ZnHgS2 (P3m1): dependence of the band gap on pressure

The aim is to find the pressure at which the band gap of ZnHgS2 (P3m1) equals 0.934 eV to within 0.004 eV. Calculations were performed with r2SCAN in VASP 6.6.1. The structures used in these calculations had previously been relaxed with PBEsol. Within this data set, the setting takes the values 0, 1, 2 and 3 GPa only.

The first run, at 1 GPa, gives 0.905 eV. This is below the target. A single run does not show which direction to take, so a second run was made at 3 GPa, giving 0.958 eV. Drawing a straight line through the last two points places the target at about 2.1 GPa. The run at 2 GPa, the nearest available setting, gives 0.932 eV. This meets the target within the tolerance, so the search terminates.